Which of 11 crystals that contain yttrium has a minimum direct gap of 2.7 eV, within 0.1 eV? Calculations with PBE in CP2K 2026.2, one candidate at a time, can find out. Earlier calculations already give the mean nearest-neighbour distance of each candidate, as the table shows.

<table>
<tr><th>candidate</th><th>mean nearest-neighbour distance (Å)</th></tr>
<tr><td>CsYSn2O6 (I-42m)</td><td>2.235</td></tr>
<tr><td>YAgS2 (R-3m)</td><td>2.770</td></tr>
<tr><td>Y2ZnO4 (R3m)</td><td>2.122</td></tr>
<tr><td>YAlSi2O7 (C2)</td><td>1.714</td></tr>
<tr><td>YNbSi2O8 (I-4)</td><td>1.750</td></tr>
<tr><td>LaYSc2O6 (P4/mmm)</td><td>2.179</td></tr>
<tr><td>YN (NiAs type)</td><td>2.477</td></tr>
<tr><td>YAl2InN4 (P-42m)</td><td>2.016</td></tr>
<tr><td>YH3 (ReO3 type)</td><td>2.100</td></tr>
<tr><td>Ba3Y2S6 (I4/mmm)</td><td>2.750</td></tr>
<tr><td>LiYTe2 (R3m)</td><td>2.859</td></tr>
</table>

Guided by earlier results for crystals that contain yttrium, the search relies on the finding that those with a larger mean nearest-neighbour distance mostly show a smaller minimum direct gap.

A calculation for LiYTe2 opens the search and yields 2.0 eV. Below the target, then. Next in line is Ba3Y2S6, chosen for its smaller mean nearest-neighbour distance of 2.750 Å, and it gives 1.7 eV. Against expectation, Ba3Y2S6 lands further from the target. Clearly mean nearest-neighbour distance alone does not decide the outcome, and the search continues. To bring the value up, a crystal with a smaller mean nearest-neighbour distance is chosen: YN, at 2.477 Å. It gives 0.2 eV. With YN, the value drifts away from the target despite the rule of thumb. So mean nearest-neighbour distance is only part of the picture, and the search carries on. Since the value is below the target, YAlSi2O7 follows, its mean nearest-neighbour distance of 1.714 Å being smaller. It returns 4.8 eV. The last two points suggest, along a straight line, a mean nearest-neighbour distance near 2.062 Å. Among those left, YH3 is closest at 2.100 Å, and its result is 2.7 eV. This crystal fits, and the search ends here.